Among 13 films that contain nickel, we looked for a crystal whose density of states near the Fermi level came to 0.43 states/eV per atom, to within 0.04 states/eV per atom, running LDA in VASP 6.6.1 for one candidate at a time. Here is the mean nearest-neighbour distance for each candidate, as known from earlier calculations.

| candidate | crystal structure | film | mean nearest-neighbour distance (Å) |
|---|---|---|---|
| Fe2CoNi2Pt(100) | – | 12 Å, Pt at the surface | 2.400 |
| Ta2Ni(101) | I4/mcm | 9.4 Å | 2.494 |
| Al5Ni2Cu2Pt(11-20) | P3m1 | 4.0 Å | 2.412 |
| MnNiP(010) | Pnma | 5.2 Å | 2.215 |
| NiCu(0001) | – | 8 Å, Cu at the surface | 2.419 |
| Ni5Pd2(100) | C2/m | 8.3 Å | 2.401 |
| ZnGaNiBi(11-20) | P3m1 | 4.1 Å | 2.375 |
| Co2NiSi6(110) | Immm | 6.1 Å | 2.265 |
| NiIrRu2(110) | – | 8 Å, Ni at the surface | 2.487 |
| NiPtSi2(100) | Pmn2_1 | 5.2 Å | 2.276 |
| NiPdSiGe(010) | Pmc2_1 | 5.9 Å | 2.327 |
| InNi(10-10) | P6/mmm | 14.8 Å | 2.527 |
| Co3Ni2Si10(100) | C2/m | 10.8 Å | 2.258 |

The choice was guided by earlier results for films that contain nickel, where those with a larger mean nearest-neighbour distance mostly also had a higher density of states near the Fermi level.

We picked InNi(10-10) to start with, and it came out at 0.64 states/eV per atom. The value was too high. Next came NiIrRu2(110), a crystal with a smaller mean nearest-neighbour distance (2.487 Å), and it gave 1.43 states/eV per atom. The result for NiIrRu2(110) moved away from the target, against the rule of thumb, so mean nearest-neighbour distance was not all that mattered. We went on with the search. Since the result was above the target, we moved to a smaller mean nearest-neighbour distance and took NiPtSi2(100) (2.276 Å), which gave 0.43 states/eV per atom. So this was the crystal we had been looking for.